Goal: find which of 12 crystals of space group Cmmm has a volume per atom of 10.41 Å³, within 1.00 Å³. We calculate the volume per atom one candidate at a time with PBE in the unnamed plane-wave code. Each candidate comes with a known mean atomic mass, as follows:

<table>
<tr><th>candidate</th><th>mean atomic mass (u)</th></tr>
<tr><td>HfF5</td><td>45.6</td></tr>
<tr><td>BN</td><td>12.4</td></tr>
<tr><td>Mo5Si2</td><td>76.6</td></tr>
<tr><td>CdCoCl4</td><td>52.2</td></tr>
<tr><td>MgCd3O4</td><td>53.2</td></tr>
<tr><td>In2Se3</td><td>93.3</td></tr>
<tr><td>MgW</td><td>104.1</td></tr>
<tr><td>RbSi8</td><td>34.5</td></tr>
<tr><td>Pb</td><td>207.2</td></tr>
<tr><td>AlC</td><td>19.5</td></tr>
<tr><td>Be3Al2</td><td>16.2</td></tr>
<tr><td>MoTe2</td><td>117.0</td></tr>
</table>

Among crystals of space group Cmmm, a higher mean atomic mass mostly goes with a larger volume per atom, according to earlier results. The search uses this to pick candidates.

First candidate: Be3Al2. Its volume per atom comes out at 15.69 Å³.

The result lies above the target. Next is BN, whose mean atomic mass is lower (12.4 u), and it yields 11.04 Å³.

This crystal is the one the search looks for, so it stops here.